Which of the 13 crystals that contain selenium has a formation energy of -0.245 eV/atom, give or take 0.030 eV/atom? I checked one candidate at a time with PBE calculations in CP2K 2026.2. From calculations done before, the volume per atom of each candidate is as follows:

```
candidate   structure  volume per atom (Å³)
Cd3Se2S          P3m1                  28.7
CdSnSeS           R3m                  24.5
RbTeSeO6         Imma                  15.3
CaOsSeO2       P4/mmm                  16.8
Zn3CdSe4        P-43m                  25.2
HgPbTeSe          R3m                  39.8
In3Pb2Se2        R-3m                  29.1
Zr2HfTiSe8      P-42m                  23.6
Zr3Hf2Se10       R-3m                  22.3
MgCd2SnSe4       Pmm2                  34.2
Pb2TeSe          R-3m                  32.6
HfSnSe2S2          P1                  22.7
MgPb2SeS2      I4/mmm                  25.5
```

Earlier results for crystals that contain selenium show that those with a larger volume per atom mostly have a higher formation energy as well, so I used that to guide the choice.

The first candidate was Zr2HfTiSe8, and its formation energy came out as -1.034 eV/atom.

Too low, so I picked MgCd2SnSe4, whose volume per atom of 34.2 Å³ is larger. Its result was -0.623 eV/atom.

That is too low, so the next candidate needed a larger volume per atom: HgPbTeSe, with 39.8 Å³. It gave -0.245 eV/atom.

This one fits, and the search ended after three runs.